Runs with PBEsol in GPAW are used to find the biaxial strain in the (001) plane that brings the minimum optical phonon frequency of Si (C2/m) to 66.81 cm⁻¹, within 0.60 cm⁻¹. The choice is limited to -0.8, 0, +0.8 and +1.6 %, since runs are possible only there.

The search starts at +0.8 %, which gives 76.18 cm⁻¹. The value is too high. With one run the direction is unknown, so a second is made at +1.6 %, giving 80.02 cm⁻¹. Through the last two results, a straight line meets the target at about -1.15 %, so the next run is at -0.8 %. It gives 67.07 cm⁻¹. This meets the target of 66.81 cm⁻¹ within the tolerance after three runs.

The following table gives every run in the sequence in which it was carried out.

| strain (%) | min. optical phonon at Γ (cm⁻¹) |
|---|---|
| 0.8 | 76.18 |
| 1.6 | 80.02 |
| -0.8 | 67.07 |